### Setting the biaxial strain in the (0001) plane to match a wanted density for SiGeO4 (P321)

The question here is at which biaxial strain in the (0001) plane the density of SiGeO4 (P321) reaches 2.703 g/cm³, within 0.009 g/cm³. We answer it with PET-OMat-S calculations in UPET. Calculations are possible at -2, -1, 0, +1 and +2 %, and at no other settings.

At 0 %, the first calculation comes out at 2.654 g/cm³.

The result so far is too low. Since stretching a crystal usually lowers its density, the next run moves to -1 %, which gives 2.700 g/cm³. That is close enough to 2.703 g/cm³, and the search ends after two runs.